### A search over pressure for the wanted elastic constant C11 of Au2Bi (cubic Laves)

Take Au2Bi (cubic Laves). We change its pressure until the elastic constant C11 is 154.70 GPa, within 2.00 GPa. The calculations are PBEsol, done in VASP. Nothing between the listed points is computed. The available settings are 0, 2, 4 and 6 GPa.

Start with 4 GPa. The value comes out at 180.36 GPa. We are above the target. To learn which way to move, we run at 0 GPa. The result is 154.47 GPa. This meets the target 154.70 GPa within the tolerance. No more runs are needed. Interpolating between the runs, exactly 154.70 GPa would come at about 0.04 GPa.